### Finding the isotropic strain that sets the energy above the undeformed crystal of CuI (zinc blende)

We seek the isotropic strain that brings the energy above the undeformed crystal of CuI (zinc blende) to 16 meV/atom. The tolerance is 2 meV/atom. Calculations use r2SCAN in the unnamed code. Calculations are available only at -3, -2.5, -2, -1.5, -1 and -0.5 %.

A first run at -1 % yields 4 meV/atom. So far the value is too low. The next setting is -1.5 %, chosen because the energy rises as the crystal is deformed further. It gives 8 meV/atom. The value moved the right way but not far enough. Going on to -2 % gives 15 meV/atom. This value is close enough to 16 meV/atom. The search is complete after three runs.